It is to be determined at which share of S replaced by Te a formation energy of −0.62 eV/atom ± 0.01 eV/atom is obtained for Ta2PdSe3S3 (single layer). MACE-MPA-0 calculations are run in MACE 0.3.16 for this. No settings other than 0, 33.3, 66.7 and 100 % are accessible for the runs.

At 0 %, a value of −0.78 eV/atom is found in the first run.

Too low a value was returned by the first run, made at an extreme setting. This left settings on a single side, of which 33.3 % was taken next. It gave −0.69 eV/atom.

From a straight line through the last two results, the target is expected near 59 %. The run is made at 66.7 % and gives −0.62 eV/atom.

The result lies close enough to the target, and no further runs are needed. In total, three runs were made.